**Searching among films with (001) faces for a given electron affinity**

Which of 8 films with (001) faces has an electron affinity of 2.654 eV, within 0.080 eV? To answer this, we calculate the electron affinity of one candidate after another with revPBE in Quantum ESPRESSO 7.5. The geometries were not optimized anew: they had been relaxed beforehand with PBEsol.

For each candidate, the band gap has already been calculated. The table gives these values.

```
candidate,crystal structure,film,band gap (eV)
Sr2PbSe3(001),–,"9 Å, Sr at the surface",1.3
CdSb(001),Pbca,8.5 Å,0.7
Mg2PbSe3(001),–,"9 Å, Mg at the surface",0.4
Ba2PbSe3(001),–,"9 Å, Ba at the surface",1.4
HfTiO4(001),P-42_1m,18.5 Å,2.5
SiO2(001),rutile,6.7 Å,2.5
LaTaO4(001),C2/m,14.2 Å,3.6
PbSe(001),–,"9 Å, Pb at the surface",0.9
```

Earlier results for films with (001) faces show that those with a larger band gap mostly have a smaller electron affinity. This guides the choice of the next candidate. The first calculation, for CdSb(001), yields an electron affinity of 3.634 eV. Too high a value calls for a larger band gap. The next candidate is Ba2PbSe3(001), at 1.4 eV, and it yields 2.234 eV. From a linear estimate based on the last two results, the target should lie at a band gap of about 1.2 eV. The nearest candidate left is Sr2PbSe3(001) (1.3 eV), which gives 2.658 eV. The value is within the tolerance of the target, and this crystal is the one sought.